## Choice of strain along [010] under uniaxial stress for a target volume per atom in ZnAu7 (P2/m)

The task in this entry is to find the strain along [010] under uniaxial stress at which the volume per atom of ZnAu7 (P2/m) comes to 16.645 Å³, with a tolerance of 0.004 Å³. I use PBEsol in VASP 6.6.1. The available settings are limited to -1.5, -0.75, 0, +0.75 and +1.5 %. No other settings can be run.

The first run, at 0 %, gives 16.665 Å³. I next try -1.5 %, because the current value is too high and stretching a crystal usually gives it more volume. The run gives 16.621 Å³.

From the last two runs, a straight line points to about -0.68 %. At -0.75 %, the nearest available setting, the result is 16.644 Å³. This result lies close enough to 16.645 Å³, and the search ends after three runs.